At what share of Be replaced by Ru does TiBe (CsCl type) reach a volume per atom of 13.046 Å³, to within 0.090 Å³? I run PBEsol calculations in VASP to answer that. Keep in mind that the setup allows 0, 25, 50, 75 and 100 % and nothing else.

Starting at 50 %, I get a value of 13.475 Å³. The value lies above the target. To find the direction, I add a run at 100 %, which gives 14.098 Å³. A straight line through the last two runs reaches the target at about 16 %. The nearest setting available is 25 %, and it gives 13.008 Å³. That is within the tolerance, and the search stops here.